I am searching 16 indium-doped crystals for a substitution energy of 0.5 eV, within 0.1 eV, calculating one candidate at a time with PET-OMat-S in UPET. Listing the change in volume per atom of each candidate, taken from calculations done before:

| candidate | crystal structure | defect | change in volume (%) |
|---|---|---|---|
| ZnGaAu | P-62m | In-doped, cell of 27 atoms | 2.58 |
| VMn2Al | Heusler | In-doped, cell of 32 atoms | 1.86 |
| LiSn2SbO6 | R3 | In-doped, cell of 30 atoms | -0.46 |
| ZrZn2 | cubic Laves | In-doped, cell of 24 atoms | 1.99 |
| Fe3Sn | Fm-3m | In-doped, cell of 32 atoms | 0.36 |
| VSiC2 | R3m | In-doped, cell of 28 atoms | 2.52 |
| HfGeSn2O8 | Immm | In-doped, cell of 24 atoms | 1.31 |
| CuAu3Sn4 | P-3m1 | In-doped, cell of 32 atoms | -0.31 |
| ZnCu2SiSe4 | Pmn2_1 | In-doped, cell of 32 atoms | 2.03 |
| SiGe3O8 | Cmmm | In-doped, cell of 48 atoms | 3.84 |
| TaMoN2 | P-6 | In-doped, cell of 36 atoms | 1.46 |
| Al4GaN5 | R3m | In-doped, cell of 40 atoms | 1.77 |
| GaBP2 | R3m | In-doped, cell of 28 atoms | 1.97 |
| CdSe | zinc blende | In-doped, cell of 32 atoms | 0.52 |
| Si3Ge12Sn | Pm | In-doped, cell of 32 atoms | 1.37 |
| AlGaBAs3 | P3m1 | In-doped, cell of 54 atoms | 0.96 |

Among indium-doped crystals, a larger change in volume per atom has mostly gone with a higher substitution energy in earlier results, so I let that guide the choice. Starting with In-doped GaBP2, I get a substitution energy of 1.3 eV. That is too high, so next is a crystal with a smaller change in volume per atom: In-doped HfGeSn2O8, at 1.31 %. It gives 2.1 eV. The result for In-doped HfGeSn2O8 moved away from the target, against the rule of thumb, so the change in volume per atom is not all that counts. To bring the value down I chose In-doped CuAu3Sn4, whose change in volume per atom of -0.31 % is smaller. Its result is -0.1 eV. The linear estimate from the last two results is a change in volume per atom of about 0.13 %. The closest remaining candidate is In-doped Fe3Sn, at 0.36 %, which gives 0.5 eV. Close enough to 0.5 eV. This is the one.